# Screening of crystals of two elements for a target band gap

We searched 8 crystals of two elements for a crystal whose band gap equals 5.78 eV to within 0.20 eV, calculating one candidate at a time with revPBE+D3(BJ) in CP2K. All crystal structures had been relaxed with LDA before these calculations. Known values of the mean atomic mass for all candidates were as follows.

| candidate | structure | mean atomic mass (u) |
|---|---|---|
| CeO2 | I4_1/amd | 57.37 |
| AlN | NiAs type | 20.49 |
| AlN | wurtzite | 20.49 |
| AlN | zinc blende | 20.49 |
| MgAl7 | R-3m | 26.65 |
| SiO2 | Ima2 | 20.03 |
| AlN | Pa-3 | 20.49 |
| Al7Ga | R-3m | 32.32 |

Earlier results for crystals of two elements showed that those with a higher mean atomic mass mostly had a smaller band gap. This guided the choice of candidates.

Starting with CeO2, we obtained 1.55 eV.

The next candidate, MgAl7, was chosen for its lower mean atomic mass of 26.65 u, because the previous value was too low. It gave 0.00 eV.

For MgAl7, the value moved away from the target in spite of the rule of thumb. Other factors besides the mean atomic mass evidently played a role, and further candidates were calculated. As the last result was too low, the search moved to a lower mean atomic mass and took AlN (NiAs type) (20.49 u), giving 5.03 eV.

The value was below the target. A crystal with a lower mean atomic mass, SiO2 at 20.03 u, was calculated next and yielded 5.88 eV.

This crystal met the requirement, and the search ended after four runs.